## Looking through lithium-doped crystals for a given change in volume per atom

Goal: a change in volume per atom of -1.03 %, within 0.10 %, among 14 lithium-doped crystals. The change in volume per atom comes from MACE-MPA-0+D3(BJ) calculations in MACE 0.3.16, one candidate at a time. The following table shows the distance to the site's neighbours of the candidates, as obtained in earlier calculations.

| candidate | crystal structure | defect | mean distance to neighbours (Å) |
|---|---|---|---|
| Mg2ZnO3 | P-3m1 | Li-doped, cell of 54 atoms | 2.17 |
| MgCdCl4 | C2/m | Li-doped, cell of 36 atoms | 2.58 |
| MgZnSe2 | R3m | Li-doped, cell of 28 atoms | 2.47 |
| Mg2Zn3HgS6 | P3m1 | Li-doped, cell of 36 atoms | 2.39 |
| MgZn2O3 | P2_1/m | Li-doped, cell of 24 atoms | 2.15 |
| CaMgO2 | R-3m | Li-doped, cell of 28 atoms | 2.31 |
| Na3ClO | Pm-3m | Li-doped, cell of 40 atoms | 1.92 |
| Zn4SiSnO8 | I-4 | Li-doped, cell of 28 atoms | 1.97 |
| KNa4Cl5 | R-3m | Li-doped, cell of 30 atoms | 2.68 |
| Mg4GeSnO8 | P3m1 | Li-doped, cell of 28 atoms | 2.28 |
| MgSiN2 | Pna2_1 | Li-doped, cell of 32 atoms | 2.09 |
| MgZnTe2 | R3m | Li-doped, cell of 28 atoms | 2.75 |
| ZnBeO2 | P3m1 | Li-doped, cell of 36 atoms | 1.89 |
| Cu3AgO2 | R-3m | Li-doped, cell of 24 atoms | 1.79 |

For lithium-doped crystals, those whose distance to the site's neighbours is larger have mostly had a change in volume per atom that is larger as well, according to earlier results. That guides which candidate comes next.

1. Li-doped Mg2ZnO3 is calculated first and gives -0.68 %.
2. The result is above the target. I turn to a crystal with a smaller distance to the site's neighbours, Li-doped MgSiN2 (2.09 Å), which gives -0.93 %.

That matches the target of -1.03 %, and the search stops after two runs.